## Crystals that contain niobium: search for a set Debye temperature

This search looked for a crystal among 11 crystals that contain niobium whose Debye temperature came to 431.9 K within 20.0 K, calculating each candidate in turn with HSE06 in the unnamed plane-wave code. The following table gives the mean nearest-neighbour distance of the candidates, as found in earlier calculations.

| candidate | structure | mean nearest-neighbour distance (Å) |
|---|---|---|
| Nb2Al3Ni | P6_3/mmc | 2.560 |
| NbVMo2 | P4/mmm | 2.709 |
| NbCu6Mo | P4/mmm | 2.554 |
| TaNb3B4 | Pm-3m | 2.292 |
| Nb6CoRh | Pm-3 | 2.607 |
| Nb2CoSi2 | Immm | 2.390 |
| TiNbAl2 | P4/mmm | 2.815 |
| ZrNbC2 | P-3m1 | 2.272 |
| Nb2VC3 | P-3m1 | 2.158 |
| NbAl5Ni2 | I4/mmm | 2.482 |
| Nb2NiSi2 | Immm | 2.407 |

Earlier results for crystals that contain niobium had shown that those with a larger mean nearest-neighbour distance mostly had a lower Debye temperature. This guided the choice of candidates.

The first candidate, ZrNbC2, gave a Debye temperature of 782.7 K. Since the value was above the target, the search moved to a larger mean nearest-neighbour distance with NbVMo2, at 2.709 Å, which gave 356.1 K. A linear estimate through the last two results suggested a mean nearest-neighbour distance near 2.631 Å. The nearest remaining candidate, Nb6CoRh at 2.607 Å, yielded 429.5 K. The result matched the target of 431.9 K within the tolerance, so this crystal was the one sought.